**Finding the biaxial strain in the (001) plane that gives ZnO2 (Pa-3) a set volume per atom**

Target: a volume per atom of 10.046 Å³ for ZnO2 (Pa-3), within 0.020 Å³. Calculations with HSE06 in the unnamed plane-wave code search over biaxial strain in the (001) plane. Only the settings 0, +1, +2 and +3 % are available for runs.

Run one: 0 %, with 9.716 Å³. It is known that stretching a crystal usually gives it more volume. With the current value too low, the next setting is +2 %, giving 9.933 Å³. The last two runs, joined by a straight line, point to about +3.0 %. +3 % is the closest available and gives 10.046 Å³. The result lies within tolerance, and the search is complete after three runs.

Every run described, listed in order:

```
strain (%),volume per atom (Å³)
0,9.716
2,9.933
3,10.046
```